To find the share of I replaced by Br at which ThPbI6 (P-31c) had a maximum zone-centre vibration frequency of 159.4 cm⁻¹, within 2.0 cm⁻¹, a series of r2SCAN calculations was run in the unnamed code. The calculations were restricted to the settings 0, 16.7, 66.7, 91.7 and 100 %, and no other values were accessible.

At 16.7 %, the first run gave 179.3 cm⁻¹. Too high a value had been obtained, and with only one run the direction was unclear. At 91.7 %, the second run gave 204.0 cm⁻¹.

The change had been in the wrong direction, so 0 %, on the opposite side, was tried next and gave 160.0 cm⁻¹. The search was therefore finished, having reached 159.4 cm⁻¹ within the tolerance.